**On the biaxial strain in the (0001) plane at which Ge3N4 (P31c) attains a set band gap**

The search concerns Ge3N4 (P31c): which biaxial strain in the (0001) plane gives a band gap of 2.69 eV, within 0.02 eV? It is carried out with PBEsol in VASP. The available settings are limited to -2.4, -1.6, -0.8 and 0 %.

First, -0.8 % is tried, giving 2.40 eV.

The result falls short of the target. To learn the direction, a second run is made at -1.6 %. It gives 2.55 eV.

A linear estimate from the last two runs puts the target near -2.35 %. The closest setting available is -2.4 %, which gives 2.68 eV.

The target of 2.69 eV is met within the tolerance. The search is complete after three runs.